Which of 8 crystals that contain lanthanum has a minimum direct gap of 4.51 eV, within 0.03 eV? We calculate the minimum direct gap of one candidate at a time with r2SCAN0 in VASP. The structures come from an earlier relaxation with LDA.

The mean atomic mass of every candidate is already known, as the table below lists.

| candidate | mean atomic mass (u) |
|---|---|
| LiLa4AuO8 (Cmmm) | 63.40 |
| LiLa4AgO8 (Cmmm) | 57.03 |
| Sr2LiLaTi4O12 (I4/mmm) | 35.23 |
| Ba2LiLaTi4O12 (I4/mmm) | 40.20 |
| LiLa4CuO8 (Cmmm) | 53.87 |
| La2ScAlO6 (P4/mmm) | 44.58 |
| Ca2LiLaTi4O12 (I4/mmm) | 30.47 |
| LiLaTi4Pb2O12 (I4/mmm) | 47.19 |

Earlier results for crystals that contain lanthanum show that those with a higher mean atomic mass mostly have a smaller minimum direct gap. This trend guides the choice of candidates.

The first candidate is LiLa4CuO8, and its minimum direct gap comes out at 3.79 eV. To raise the value, we try Ba2LiLaTi4O12, with a mean atomic mass of 40.20 u, which is lower. It returns 4.53 eV. This crystal fits the target, and the search finishes after two runs.